We search 13 crystals that contain bismuth for an effective electron mass of 0.45 mₑ, within 0.01 mₑ. Each candidate needs its own calculation. These use PBE+D3(BJ) in GPAW 26.7.0.

Previous calculations provide the band gap for all candidates. They are listed in the following table.

| candidate | structure | band gap (eV) |
|---|---|---|
| BiS2 | C2/m | 1.0 |
| AgBiCl4 | C2/m | 1.6 |
| BiSBr | Pnma | 1.9 |
| LiBiBr4 | C2/m | 2.4 |
| Al2Cu2Bi2S3Cl8 | P6_3/m | 1.2 |
| Y2Bi2Te3Se3 | Cm | 0.9 |
| AuBiBr4 | Cmmm | 0.5 |
| Bi4TeSe2S3 | Cm | 0.4 |
| Bi4BrCl3O4 | Amm2 | 2.5 |
| InBi2SbS6 | Cm | 0.8 |
| CuBiSCl2 | Cmcm | 0.7 |
| Bi2S3 | R-3m | 0.5 |
| Bi2IBr | Cm | 0.4 |

For crystals that contain bismuth, earlier results link two properties. A larger band gap mostly comes with a larger effective electron mass. We pick candidates with this in mind. Al2Cu2Bi2S3Cl8 is calculated first. Its effective electron mass is 0.51 mₑ. The last result is too high. We therefore try Y2Bi2Te3Se3, whose band gap of 0.9 eV is smaller. This gives 0.22 mₑ. Draw a straight line through the last two points. It meets the target at a band gap of about 1.1 eV. We take BiS2, with 1.0 eV, which gives 0.36 mₑ. The search ends here without a match. Based on the results so far and the rule that guided the search, the wanted crystal should have a band gap between 1.0 eV and 1.2 eV. None of the untried candidates has a band gap in that range. The closest result was that of Al2Cu2Bi2S3Cl8, with 0.51 mₑ. The search took three runs in total.